## Reaching a target band gap in Li2CN2 (I4/mmm) by adjusting the biaxial strain in the (001) plane

This section asks what biaxial strain in the (001) plane brings the band gap of Li2CN2 (I4/mmm) to 5.00 eV. A tolerance of 0.01 eV applies, and the calculations use HSE06 in VASP 6.6.1. Before these calculations, all structures had been relaxed with PBEsol. Runs can be carried out at -3, -1.5, 0, +1.5 and +3 %, and at no other setting.

The search begins at +1.5 %, which yields 4.88 eV. Since the value is too low and one run gives no trend, a further run follows at -1.5 %. It gives 4.98 eV. The right direction is now known, but more is needed. The next run at -3 % gives 5.04 eV. The settings -3 % and -1.5 % are neighbours, and their results enclose the target of 5.00 eV. Both fall outside the tolerance. Of the two, -1.5 % is closer, with 4.98 eV. The target would be reached at about -2.0 % on a straight line between them.

All runs discussed so far are collected in the following table, in the order of their execution.

| strain (%) | band gap (eV) |
|---|---|
| 1.5 | 4.88 |
| -1.5 | 4.98 |
| -3 | 5.04 |